### The minimum direct gap of BaTiO3 (P4mm) as a function of strain along [100] under uniaxial stress

The aim here is to find the strain along [100] under uniaxial stress that gives BaTiO3 (P4mm) a minimum direct gap of 2.29 eV, within 0.01 eV. I ran the calculations with PBE in GPAW. I took the crystal structures as relaxed with PBEsol and did not relax them again. The available settings are -1, -0.5, 0, +0.5 and +1 %. No runs are possible between or beyond these values.

My first run was at 0 %. It gave 2.27 eV. The result lies below the target, but one run says nothing about the direction, so I added a run at -1 %. That gave 2.31 eV. Drawing a straight line through the last two results, I expected the target near -0.50 %. The closest setting I could use was -0.5 %, which gave 2.29 eV. Since this lies within the tolerance, no further runs were needed. The search took three runs in total.